A crystal with a prescribed band gap from among crystals of space group P-42m that contain oxygen

The question here is which of 8 crystals of space group P-42m that contain oxygen has a band gap of 3.93 eV, to within 0.10 eV. I calculated the band gap of the candidates one after another with r2SCAN, using GPAW. The following table gives the previously calculated formation energy for each candidate.

```
candidate    formation energy (eV/atom)
ZrHf2MoO8                        -3.290
ZrHf3O8                          -3.749
NaAgO                            -0.667
Ba3CaZr4O12                      -3.557
BaCa3Zr4O12                      -3.533
Zr3HfO8                          -3.746
ZrTi3O8                          -3.321
ZrHf2TiO8                        -3.639
```

I chose candidates using a trend seen in earlier results for crystals of space group P-42m that contain oxygen: those with a higher formation energy mostly have a smaller band gap.

I began with NaAgO and found a band gap of 1.00 eV. The value falls short of the target. I therefore chose a candidate with a lower formation energy, namely ZrHf2MoO8 (-3.290 eV/atom), and obtained 1.86 eV. Since the result is below the target, the next candidate was ZrHf3O8, with a lower formation energy of -3.749 eV/atom. This gave 5.00 eV. A straight line through the last two results puts the target at a formation energy of about -3.593 eV/atom. Of the remaining candidates, Ba3CaZr4O12 comes closest, at -3.557 eV/atom, and it gave 3.96 eV. This crystal is therefore the one I was looking for.